To answer at which biaxial strain in the (0001) plane the volume per atom of Ge3N4 (P6_3/m) reaches 13.008 Å³ within 0.030 Å³, runs with PBEsol in GPAW are carried out. Only the settings -1.2, 0, +1.2 and +2.4 % were available for the runs.

Starting at 0 %, the calculation gives 12.554 Å³. It is known that stretching a crystal usually gives it more volume. With the present value too low, the next run therefore uses +2.4 %, which yields 13.028 Å³. The tolerance is satisfied at this point, which concludes the search. By interpolation between the runs, the exact value of 13.008 Å³ corresponds to about +2.30 %.